At what share of Hg replaced by Be does the shear modulus of HgTe (zinc blende) reach 41 GPa, to within 1 GPa? We answer this with calculations using PBEsol in VASP 6.6.1. The setting cannot be varied freely here, because results can be obtained at 0, 25, 75 and 100 % and at no other values.

We begin at 0 % and obtain 14 GPa. With the first setting taken from one end of the range, the value it gives is too low, and so the search can only continue in one direction. Moving on to 75 %, we obtain 28 GPa.

The value moved the right way, though not far enough. A run further on, at 100 %, gives 41 GPa. This falls within the tolerance, and with it the search ends after three runs in all.